## Picking one of the crystals of three elements by its minimum direct gap

Here is our question. Which of 11 crystals of three elements has a minimum direct gap of 1.89 eV, within 0.10 eV? We calculate the minimum direct gap for one candidate at a time, using GLLB-SC in GPAW. Before these calculations, the structures were relaxed. The method used for that step was rev-vdW-DF2.

The mean atomic mass does not need to be calculated. The table below gives it for every candidate.

```json
[
  {"candidate": "W2Te3Se", "structure": "C2/m", "mean atomic mass (u)": 138.2},
  {"candidate": "MgGeO2", "structure": "C2/m", "mean atomic mass (u)": 32.2},
  {"candidate": "CdSnO2", "structure": "P4mm", "mean atomic mass (u)": 65.8},
  {"candidate": "SnPb3Br8", "structure": "P-6m2", "mean atomic mass (u)": 115.0},
  {"candidate": "GaBS2", "structure": "P-6m2", "mean atomic mass (u)": 36.2},
  {"candidate": "Bi2Te2Se", "structure": "R3m", "mean atomic mass (u)": 150.4},
  {"candidate": "MgGeF4", "structure": "Pmn2_1", "mean atomic mass (u)": 28.8},
  {"candidate": "W2Te3Se", "structure": "P3m1", "mean atomic mass (u)": 138.2},
  {"candidate": "MoTeSe", "structure": "P-3m1", "mean atomic mass (u)": 100.8},
  {"candidate": "Ge3SnS4", "structure": "Pm", "mean atomic mass (u)": 58.1},
  {"candidate": "SrSnS3", "structure": "R3m", "mean atomic mass (u)": 60.5}
]
```

Here is a useful pattern from earlier results. Among crystals of three elements, the minimum direct gap is mostly smaller when the mean atomic mass is higher. This guides the search.

Let us begin with GaBS2. Its minimum direct gap is 3.55 eV. The result is above what we want. We turn to CdSnO2, which has a higher mean atomic mass of 65.8 u. Its calculation gives 1.91 eV. That is a match. The crystal meets the target of 1.89 eV, and the search ends after two runs.